Which biaxial strain in its plane gives WMo3O12 (single layer) a film height of 6.211 Å within 0.010 Å? Calculations with PET-MAD-S 1.6 in UPET answer this. Calculations are available only at -2, -1, 0, +1 and +2 %.

Starting from -2 % gives 6.469 Å. Too high a value from the first run, made at the outermost setting, leaves one side to search. Running -1 % next yields 6.397 Å. A straight line through the last two results puts the target near +1.6 %. We run the nearest available setting, +2 %, and get 6.210 Å. With the result this close to 6.211 Å, within the tolerance, no further runs are needed. The search took three runs.